Determination of the strain along [0001] under uniaxial stress that yields a target band gap in Se (P3_121)

At which strain along [0001] under uniaxial stress does the band gap of Se (P3_121) come to 0.524 eV, within 0.020 eV? This is determined from r2SCAN+D3(BJ) calculations carried out in GPAW. The calculations were performed on structures relaxed beforehand with PBE+D3(BJ). Only the settings -1, 0, +1 and +2 % are accessible to the calculations.

The initial run is made at 0 % and yields 0.632 eV. This exceeds the target. To establish which way the value changes, a second run is made at +1 %, with the result 0.533 eV. With this result inside the tolerance, the search ends.